### Searching films that contain sulfur for a given electron affinity

Here's a search through 11 films that contain sulfur for an electron affinity of 4.486 eV (tolerance 0.080 eV). Each electron affinity is a PBE calculation in CP2K, done one candidate at a time. Before these calculations, the structures had been relaxed with PBEsol, which is another method. Earlier calculations give the following band gap for the candidates:

```
candidate        crystal structure                     film  band gap (eV)
ZrTiS4(010)                 P2_1/m                    7.3 Å            1.0
KInS2(110)                   I-42d                    7.6 Å            2.1
Cd5Se2S3(11-20)                R3m                    4.2 Å            2.1
CdS(10-10)                wurtzite                   14.3 Å            1.4
CuAgS(100)                    Cmcm                    7.8 Å            1.5
Cs2HfS3(010)                P2_1/m                    7.7 Å            2.6
Mg5Se2S3(010)                   Cm                    6.1 Å            2.8
PdS2(010)                     Pbca                    5.6 Å            0.7
Pb3TeSeS(11-20)               P3m1                    4.3 Å            1.5
Na3PS4(001)                      –   14 Å, S at the surface            2.4
MgS(001)                         –  10 Å, Mg at the surface            2.8
```

What helps here is that, in earlier results for films that contain sulfur, a larger band gap has mostly come with a smaller electron affinity. So the band gap can guide which one to check.

First up: Cs2HfS3(010), with an electron affinity of 1.728 eV.

Since the result is below the target, I picked a crystal with a smaller band gap, PdS2(010) with 0.7 eV, and got 4.849 eV.

Going by a straight line through the last two results, the target sits at roughly 0.9 eV in band gap. Next is ZrTiS4(010) (1.0 eV), the closest match left, at 5.112 eV.

ZrTiS4(010) went in the opposite direction to what the band gap suggested, so the band gap is only a rough guide. Since the result is above the target, I picked a crystal with a larger band gap, CuAgS(100) with 1.5 eV, and got 3.982 eV.

A straight-line fit to the last two points suggests a band gap of about 1.3 eV. That makes CdS(10-10) (1.4 eV) the best remaining pick, and it comes out at 4.448 eV.

It's within the tolerance, so this is the one. Total: five runs.